## Which of the crystals that contain indium has the wanted minimum direct gap

Search over 8 crystals that contain indium for a minimum direct gap of 1.06 eV, within 0.05 eV. Method: PBEsol. Program: the unnamed code. One candidate per run. The formation energy of each candidate is known from earlier calculations. The table lists them.

| candidate | structure | formation energy (eV/atom) |
|---|---|---|
| In3BN4 | Pm | 0.0149 |
| GaInS2 | Pmn2_1 | -0.5663 |
| Sc4InBP6 | P3m1 | -0.5248 |
| LaLuIn2O6 | R32 | -2.4560 |
| In2Pb3O6 | I4/mmm | -1.1458 |
| CaIn2Te4 | I-4 | -0.5730 |
| Al2GaInSe6 | Cm | -0.5938 |
| Ga2In3P5 | Imm2 | -0.2732 |

For crystals that contain indium, earlier results indicate that the minimum direct gap is mostly smaller where the formation energy is higher. The search uses this to decide which candidate to try. Run 1 is Sc4InBP6. Its minimum direct gap comes out as 0.42 eV. This is too low. The next candidate is In2Pb3O6, whose formation energy is lower, at -1.1458 eV/atom. It gives 1.22 eV. The result is above the target. Al2GaInSe6 has a higher formation energy (-0.5938 eV/atom) and is tried next. It gives 0.66 eV. The search ended without a match after three runs. The results so far and the search rule place the wanted formation energy between -1.1458 eV/atom and -0.5938 eV/atom. None of the untried candidates falls in that range. The closest result was that of In2Pb3O6, with 1.22 eV.